### Search among germanium-doped crystals for a specified maximum gap near the Fermi level

This section searches 12 germanium-doped crystals for one with a maximum gap near the Fermi level of 3.0 eV within 0.1 eV. Each candidate's maximum gap near the Fermi level is calculated in turn with PBEsol, using the unnamed code. The distance to the site's neighbours of each candidate is known from earlier calculations and is listed below.

| candidate | crystal structure | defect | mean distance to neighbours (Å) |
|---|---|---|---|
| MgSe | wurtzite | Ge-doped, cell of 48 atoms | 2.6824 |
| Zn2PN3 | Cmc2_1 | Ge-doped, cell of 36 atoms | 1.8428 |
| Al5In3N8 | Pm | Ge-doped, cell of 32 atoms | 1.9154 |
| CdSiAs2 | I-42d | Ge-doped, cell of 32 atoms | 2.4946 |
| ZnCu2SiS4 | Pmn2_1 | Ge-doped, cell of 32 atoms | 2.2489 |
| CdCu2SnSe4 | I-42m | Ge-doped, cell of 32 atoms | 2.4340 |
| MnCr2O4 | spinel | Ge-doped, cell of 28 atoms | 1.9484 |
| CdSiP2 | I-42d | Ge-doped, cell of 32 atoms | 2.3276 |
| SrTiO3 | I4/mcm | Ge-doped, cell of 40 atoms | 1.9111 |
| InP | wurtzite | Ge-doped, cell of 36 atoms | 2.5817 |
| ZnGa2SiAs4 | I-42m | Ge-doped, cell of 40 atoms | 2.4932 |
| ZrSiO4 | I4_1/amd | Ge-doped, cell of 36 atoms | 1.7340 |

The choice is guided by earlier results for germanium-doped crystals, in which a larger distance to the site's neighbours usually accompanies a smaller maximum gap near the Fermi level.

The first candidate is Ge-doped InP, whose maximum gap near the Fermi level comes out at 0.4 eV. Since the result is below the target, Ge-doped MnCr2O4 is chosen next for its smaller distance to the site's neighbours of 1.9484 Å. Its result is 0.5 eV. This is too low, so a crystal with a smaller distance to the site's neighbours comes next: Ge-doped ZrSiO4, whose distance to the site's neighbours is 1.7340 Å. It gives 4.7 eV. Drawing a straight line through the two latest results gives a distance to the site's neighbours of about 1.8208 Å. Ge-doped Zn2PN3, with 1.8428 Å, is the nearest of those remaining and gives 2.5 eV. On the basis of the search rule and the values obtained, the required distance to the site's neighbours lies between 1.7340 Å and 1.8428 Å. None of the candidates not yet calculated has a distance to the site's neighbours in this interval, and the search therefore stops here. The nearest value obtained was 2.5 eV, for Ge-doped Zn2PN3.